Among 9 crystals that contain lutetium, we search for one with a minimum direct gap of 1.51 eV within 0.10 eV, calculating each candidate separately with LAK in VASP 6.6.1. Structural relaxation was not part of these runs: it had been done before with PBEsol. The table gives the known mean atomic mass of the candidates.

| candidate | structure | mean atomic mass (u) |
|---|---|---|
| LuScTaNbO8 | P2 | 51.81 |
| Lu2AlGaO6 | Cm | 54.26 |
| LuYSi2O7 | C2 | 39.28 |
| Lu2HgS4 | spinel | 96.97 |
| LuYN2 | P4/mmm | 72.97 |
| Lu2ZnS4 | spinel | 77.65 |
| LiLu4ScS8 | F-43m | 72.02 |
| LuGaO3 | P6_3/mmc | 58.54 |
| LuYAl2O6 | P4/mmm | 41.38 |

To guide the choice, we use a trend from earlier results for crystals that contain lutetium: those with a higher mean atomic mass mostly have a smaller minimum direct gap.

The first candidate is LuScTaNbO8, whose minimum direct gap comes out as 4.31 eV.

Too high, then. Next is Lu2ZnS4, whose mean atomic mass of 77.65 u is higher, and it yields 1.51 eV.

With this crystal the search ends after two runs.